Which of these 8 crystals of two elements has an electronic permittivity of 4.86, within 0.30? The electronic permittivity is calculated with r2SCAN+D3(BJ) in the unnamed plane-wave code, one candidate at a time. Earlier calculations already give the band gap for every candidate, as listed here.

\begin{tabular}{lrr}
\hline
candidate & structure & band gap (eV) \\
\hline
BeO & P4\_2/mnm & 8.185 \\
TiO2 & P4\_2/mnm & 2.228 \\
AlSb & wurtzite & 1.427 \\
GaP & zinc blende & 1.822 \\
TiO2 & I4\_1/amd & 2.522 \\
AsCl5 & P2\_1/c & 1.837 \\
AlP & zinc blende & 1.901 \\
CN & Pnnm & 4.165 \\
\hline
\end{tabular}

For crystals of two elements, earlier results point to a simple pattern: the band gap and the electronic permittivity tend to move in opposite directions. A larger band gap mostly means a lower electronic permittivity, and the choice follows from that.

First up is TiO2 (P4_2/mnm), with a result of 6.99. That is too high, so the next candidate has a larger band gap: CN, with 4.165 eV. It gives 5.04. That matches 4.86 within the tolerance, so this crystal is the one sought, found after two runs.